Which of 16 crystals of space group P6_3/mmc has a density of 20.7 g/cm³, within 0.5 g/cm³? We calculate the density for one candidate at a time, with PET-MAD-S 1.6 in UPET 0.3.1. The mean atomic mass needs no new calculation. The table shows it for each candidate.

| candidate | mean atomic mass (u) |
|---|---|
| Re | 186.21 |
| ZnSe | 72.18 |
| CoAgO2 | 49.70 |
| InC | 63.42 |
| CdAu3 | 175.83 |
| Ti3AlB2 | 32.03 |
| YAl3 | 42.46 |
| Mg3Sn | 47.91 |
| Mg3Hg | 68.38 |
| ScTaC2 | 62.48 |
| SrInSn | 107.05 |
| ZnS | 48.72 |
| HfV4C3 | 52.29 |
| CaCuAs | 59.52 |
| TaGe | 126.79 |
| ZnO | 40.69 |

The choice follows a trend from earlier results for crystals of space group P6_3/mmc: a higher mean atomic mass mostly comes with a higher density.

The first candidate is ZnS. Its density comes out as 4.2 g/cm³. Too low. Re has a higher mean atomic mass, 186.21 u. Its result is 21.0 g/cm³. This crystal fits the target of 20.7 g/cm³. We end the search here.